## Adjusting the pressure to bring ZnHgSeS (R3m) to a target minimum optical phonon frequency

ZnHgSeS (R3m): which pressure gives a minimum optical phonon frequency of 22.23 cm⁻¹, to within 0.60 cm⁻¹? Calculations with PBE in GPAW should answer this. Calculations are limited to the settings 0, 1, 2 and 4 GPa.

The first calculation, at 0 GPa, comes out at 34.28 cm⁻¹. An end setting was used first and its value is too high. Only one side is left to search, and 1 GPa comes next, with 31.84 cm⁻¹. The last two runs, joined by a straight line, meet the target at roughly 4.9 GPa. Using 4 GPa, the nearest available, gives 22.02 cm⁻¹. This is close enough to 22.23 cm⁻¹, so the search ends here, after three runs.